The task is to identify which of 11 crystals that contain tin has a mean nearest-neighbour distance of 2.60 Å within 0.03 Å. Candidates are calculated one after another with PET-MAD-S 1.6, using UPET. For all candidates, the mean atomic mass is available beforehand. The values are listed below.

| candidate | mean atomic mass (u) |
|---|---|
| HfPdSn (half-Heusler) | 134.5 |
| PtSn4 (Ccce) | 134.0 |
| Cu4PdSn (F-43m) | 79.9 |
| Cs4WSnCl12 (P4/mmm) | 70.0 |
| HgSnPb2Te4 (P4/mmm) | 155.5 |
| InCu4Sn (F-43m) | 81.3 |
| ZnCu2SnSe3S (Cm) | 72.5 |
| Sn6Te3Se2S (C2/m) | 107.1 |
| SnPb4SeS4 (I4mm) | 115.5 |
| Zn5Sn (R32) | 74.3 |
| Si3SnO8 (Cmmm) | 27.6 |

Candidates were chosen with reference to earlier results for crystals that contain tin, which show that a higher mean atomic mass mostly goes with a larger mean nearest-neighbour distance.

For Sn6Te3Se2S, the first candidate, the mean nearest-neighbour distance is calculated to be 3.04 Å.

This result is too high, so a crystal with a lower mean atomic mass is taken next: ZnCu2SnSe3S, with a mean atomic mass of 72.5 u. It gives 2.36 Å.

Based on a straight line through the last two values, the target lies at a mean atomic mass of approximately 84.7 u. The closest candidate not yet calculated is InCu4Sn, at 81.3 u, and its result is 2.66 Å.

A linear estimate from the two most recent results points to a mean atomic mass of about 79.5 u. The nearest remaining candidate is Cu4PdSn, with 79.9 u, for which 2.57 Å is obtained.

This is within the tolerance of the target, 2.60 Å, and this crystal is therefore identified as the one sought. The search ended after four runs.